Looking through crystals of space group P4/mmm to match a required Young's modulus

The task was to find which of 13 crystals of space group P4/mmm had a Young's modulus of 240.0 GPa, within 8.0 GPa. The Young's modulus was calculated with SevenNet-0 in SevenNet for one candidate at a time. Before the search, the mean nearest-neighbour distance of each candidate was collected from earlier calculations:

```
candidate,mean nearest-neighbour distance (Å)
TiCrN2,2.10
VRuSi4,2.49
La6InHgC2,2.83
Ba2GaAuO4,2.31
Sr2ScBiO6,2.23
LuGaIn2,3.17
HfVN2,2.15
Ba2HfTiO6,2.20
AlRu2Mo,2.65
NaPbO2,2.28
ZrHfB2,2.44
BaGe2PbO6,2.12
Mn2FeSnC,2.10
```

The choice was guided by earlier results for crystals of space group P4/mmm, in which a larger mean nearest-neighbour distance was mostly found together with a lower Young's modulus.

For the first candidate, Ba2GaAuO4, the Young's modulus was 102.2 GPa. Since the result was below the target, I moved to a smaller mean nearest-neighbour distance and took TiCrN2 (2.10 Å). This gave 242.7 GPa. This crystal was therefore the one sought, found after two runs.